Tuning the lattice parameter a of TaN (rock salt) by pressure

The aim is to find the pressure that brings the lattice parameter a of TaN (rock salt) to 4.370 Å, within 0.001 Å. Each run is a PBEsol calculation in VASP. For reference, the available settings are 0, 2.5, 5 and 7.5 GPa, and no others.

The first run, at 0 GPa, gives 4.380 Å.

The value so far is too high. Since pressure usually shortens the lattice parameters, the next run moves to 2.5 GPa, which gives 4.370 Å. The value is now close enough to 4.370 Å, and the search ends after two runs.